Among 13 crystals that contain oxygen, one with a density of 5.0 g/cm³ is sought. The tolerance is 0.2 g/cm³. Candidates are calculated one after another with MACE-MPA-0+D3(BJ) in MACE. The following table gives the mean atomic mass of each candidate, known beforehand.

| candidate | structure | mean atomic mass (u) |
|---|---|---|
| Lu2Si2O7 | P2_1/m | 47 |
| SiO2 | Pna2_1 | 20 |
| YScO3 | C2/m | 36 |
| YBi2BrO4 | P4/mmm | 81 |
| YMgGaO4 | I4mm | 35 |
| KLiTa2Al2Bi2O12 | I4mm | 54 |
| Na2TlAgO2 | I4mm | 65 |
| CaAs2O6 | P-31m | 32 |
| Si2GePbO8 | C2 | 39 |
| ZrHfPb2O6 | I4mm | 78 |
| ZrSiGe2O8 | P3m1 | 33 |
| MgZn3O4 | Pm-3m | 36 |
| ZnSnO2 | P2_1/m | 54 |

Within crystals that contain oxygen, the density is mostly higher where the mean atomic mass is higher. This rule from earlier results directs the search.

Na2TlAgO2 is calculated first. It gives 6.2 g/cm³. Too high a value calls for a lower mean atomic mass. The next candidate is KLiTa2Al2Bi2O12, at 54 u. The result is 7.4 g/cm³. Contrary to the rule of thumb, KLiTa2Al2Bi2O12 moved the result away from the target. Other factors besides the mean atomic mass play a part. The search goes on from here. Since the value is too high, the next candidate should have a lower mean atomic mass. CaAs2O6, with 32 u, gives 4.5 g/cm³. The result is too low. So the search turns to a higher mean atomic mass. The choice is YScO3, at 36 u. Its result is 4.9 g/cm³. This is within the tolerance. This crystal is the one sought.